To find a crystal among 16 films that contain silicon whose ionisation energy equals 4.287 eV within 0.080 eV, we calculated the ionisation energy candidate by candidate using AM05 in SIESTA 5.4.2. Structural relaxation had been carried out separately with PBEsol before the properties were computed.

The table below lists the band gap of each candidate, as known from earlier calculations.

| candidate | crystal structure | film | band gap (eV) |
|---|---|---|---|
| SnGeSiC(11-20) | P3m1 | 3.7 Å | 0.75 |
| Si3Ge2(001) | C2/m | 10.6 Å, H-capped | 1.27 |
| SiO2(100) | rutile | 14.7 Å | 4.47 |
| SiGeSn2(11-20) | R3m | 4.2 Å, H-capped | 1.81 |
| Lu2Si2O7(110) | C2/m | 5.3 Å | 3.68 |
| SiSn(010) | Cm | 6.3 Å, H-capped | 1.31 |
| Si3N4(0001) | P6_3/m | 4.4 Å | 1.21 |
| CdSiCS(11-20) | P3m1 | 8.3 Å | 0.60 |
| TiPdSi2(010) | Pmc2_1 | 4.8 Å | 0.19 |
| ZnSiN2(100) | Pna2_1 | 10.5 Å | 2.16 |
| Si2Sn(101) | I4_1/amd | 8.0 Å, H-capped | 0.77 |
| SiGeAs2O(010) | Cc | 12.7 Å | 0.89 |
| SiGe(10-10) | wurtzite | 10.1 Å, H-capped | 0.90 |
| MgSiN2(100) | Pna2_1 | 13.2 Å | 2.34 |
| SiC(110) | zinc blende | 10.8 Å, H-capped | 1.68 |
| Si3Ge2C(11-20) | P3m1 | 3.6 Å | 0.53 |

Earlier results for films that contain silicon link a larger band gap to a higher ionisation energy in most cases, and this tendency served as a guide in choosing among them.

The search started with SiC(110), whose ionisation energy comes out as 4.968 eV.

As the value lies above the target, the search continued with SiGe(10-10), which has a smaller band gap of 0.90 eV and gives 4.274 eV.

The crystal thus meets the target of 4.287 eV within the tolerance and is the one the search was aimed at.